# Selecting among crystals of two elements by minimum direct gap

To find a crystal among 14 crystals of two elements with a minimum direct gap of 5.950 eV to within 0.400 eV, sequential DD-RSH-CAM calculations were carried out in VASP. Structural relaxation had been performed beforehand with HSE06. The following table contains the mean atomic mass of all candidates, which was known in advance.

| candidate | structure | mean atomic mass (u) |
|---|---|---|
| SiO2 | I-42d | 20 |
| HfS2 | Pca2_1 | 81 |
| HfSe2 | Pca2_1 | 112 |
| SiO2 | P3_221 | 20 |
| TiO2 | Fd-3m | 27 |
| BeO | P4_2/mnm | 13 |
| HfO2 | P4_2/nmc | 70 |
| Ta2O5 | C2/m | 63 |
| BaSe | CsCl type | 108 |
| TiO2 | I4_1/amd | 27 |
| SnS2 | Fd-3m | 61 |
| Al4C3 | R-3m | 21 |
| KO | P4_2/mnm | 28 |
| HfO2 | Pca2_1 | 70 |

For crystals of two elements, earlier results indicated that the minimum direct gap was mostly smaller when the mean atomic mass was higher. The choice of candidates followed this trend.

The calculation for SnS2, the first candidate, yielded 2.665 eV. As the result was too low, KO followed, with a lower mean atomic mass of 28 u. It gave 5.826 eV. The result met the target of 5.950 eV within the tolerance, and this crystal was taken as the one sought.